From 10 crystals of three elements, a crystal with a density of 3.2 g/cm³, within 0.2 g/cm³, was sought. Each candidate was calculated individually with PBEsol in SIESTA. The following table gives the mean atomic mass of each candidate, which was available beforehand.

\begin{tabular}{lr}
\hline
candidate & mean atomic mass (u) \\
\hline
HgSnSe2 (R-3m) & 119.31 \\
NbTeF2 (P4/mmm) & 64.63 \\
TiVC2 (R-3m) & 30.71 \\
Ti2CoMo (P4/mmm) & 62.65 \\
Al3InN4 (C2/m) & 31.47 \\
Li2CdSn (Heusler) & 61.25 \\
Hf3SnO8 (Cmmm) & 65.18 \\
NaHO (P2\_1/m) & 13.33 \\
TaAlO4 (P2/c) & 45.32 \\
MgGeP2 (I-42d) & 39.72 \\
\hline
\end{tabular}

Candidates were selected using the trend found earlier for crystals of three elements: a higher mean atomic mass mostly came with a higher density.

For TaAlO4, the first crystal calculated, the result was 7.5 g/cm³. Since the value exceeded the target, the next candidate had a lower mean atomic mass. This was NaHO (13.33 u), which gave 2.1 g/cm³. From the last two results, a straight line indicated a mean atomic mass of about 19.85 u. Of the crystals not yet calculated, TiVC2 (30.71 u) was closest and gave 5.5 g/cm³. No further candidate was calculated. Taken together, the results and the search rule indicated mean atomic mass between 13.33 u and 30.71 u for the wanted crystal, yet no untried candidate had a value there. Of all the results, that of NaHO came closest, with 2.1 g/cm³.